In this exercise we ask at which biaxial strain in the (11-20) plane the band gap of Al2AsP (R3m) reaches 1.276 eV, within 0.030 eV. We answer the question with PBE+D4 calculations in CP2K. For this task, the runs have been set up at -3.6, -2.4, -1.2 and 0 % and at no other settings.

We begin with a run at -3.6 %, which gives 0.818 eV.

Run one took an extreme setting and fell short. Settings on one side are all that is left. Trying -2.4 % gives 1.080 eV.

If we draw a straight line through the two most recent results, it meets the target near -1.5 %. We therefore run at -1.2 %, the closest setting we can use, and get 1.287 eV.

This result is within the tolerance, which completes the search.